This search asks which of 9 crystals of space group R-3m that contain molybdenum reaches a maximum lasting d-shell moment of 0.171 μB, with a tolerance of 0.005 μB. The calculations use PBEsol+DMFT in w2dynamics and treat the candidates one by one. The geometry of each crystal was taken from a previous relaxation, which used r2SCAN as its method. The calculations assume a paramagnet at 600 K. For each candidate we also know the maximum instantaneous d-shell moment from previous calculations. These values are collected in the following table.

```
candidate  max. instantaneous moment of a d shell (μB)
MoGeO2                                            1.63
Zr3Mo2                                            1.76
Ta3Mo2                                            1.71
V3Mo2                                             1.86
MoB3                                              1.71
Zr2Mo2C3N                                         1.77
Ta2W4Mo                                           1.71
MoB2                                              1.72
Ti3Mo2                                            1.74
```

Earlier results for crystals of space group R-3m that contain molybdenum show that those with a larger maximum instantaneous d-shell moment mostly have a larger maximum lasting d-shell moment as well, and we can use this to guide our choice.

We begin with MoGeO2, whose maximum lasting d-shell moment comes out as 0.134 μB. This is too low, so we next try a crystal with a larger maximum instantaneous d-shell moment: Ta3Mo2, whose maximum instantaneous d-shell moment is 1.71 μB. It gives 0.040 μB. With Ta3Mo2, the value went the wrong way, so the maximum instantaneous d-shell moment cannot be the only thing that counts. The search goes on. Since the result is too low, the next candidate should have a larger maximum instantaneous d-shell moment. V3Mo2, at 1.86 μB, gives 0.174 μB. This crystal therefore meets the target of 0.171 μB within the tolerance, and the search stops after three runs.